## Search over biaxial strain in the (0001) plane for a target in-plane stress in LiOsO3 (R-3c)

At which biaxial strain in the (0001) plane does the in-plane stress of LiOsO3 (R-3c) come to 3.043 GPa, within 0.400 GPa? We answer this with calculations using PBE in VASP 6.6.1. Runs are possible only at -1.5, -0.75, +0.75 and +1.5 %, and the search therefore stays within this set.

We start at +1.5 % and obtain 4.077 GPa.
So far the value is too high. We know that more stretching needs more tensile stress. The next run therefore uses +0.75 % and returns 2.078 GPa.
Between the adjacent settings +0.75 % and +1.5 % the result passes the target of 3.043 GPa, but neither value is close enough. The best available is +0.75 %, which gives 2.078 GPa. A linear estimate puts the target at about +1.11 %.